Target: density of 6.305 g/cm³ for SiGeSn2O8 (Cmmm), within 0.010 g/cm³. Setting to vary: pressure. Calculations with rigid-ion Morse in LAMMPS 22 Jul 2025. Settings are limited to 0, 2, 4 and 8 GPa. Other values cannot be run.

At 0 GPa the value is 6.229 g/cm³. 4 GPa is next, because pressure raises the density and the value so far is too low. It gives 6.325 g/cm³. Between 0 GPa and 4 GPa, then. Ran 2 GPa. Result: 6.277 g/cm³. No setting meets the target. The target of 6.305 g/cm³ lies between the results for 2 GPa and 4 GPa. Neither result is within the tolerance. The closest is 4 GPa, with 6.325 g/cm³. A straight line between the two results reaches 6.305 g/cm³ at about 3.2 GPa.